**Control of Fermi velocity in Ir (fcc) by strain along [001] under uniaxial stress**

At which strain along [001] under uniaxial stress does the Fermi velocity of Ir (fcc) come to 7.88 ×10⁵ m/s, within 0.02 ×10⁵ m/s? Calculations with AM05, performed in Elk 10.4.9, are used to answer this. The geometries were taken from an earlier relaxation with PBEsol. Calculations are available only at the following settings: 0, +1.2, +2.4 and +3.6 %.

A first calculation at 0 % yields 8.08 ×10⁵ m/s. With the first run at the limit of the range giving too high a value, the remaining settings all lie on one side of it. Of these, +1.2 % is taken next. The result is 8.00 ×10⁵ m/s.

The direction was correct but the step too short. Continuing to +2.4 % gives 7.89 ×10⁵ m/s. This satisfies the tolerance, and the search is concluded.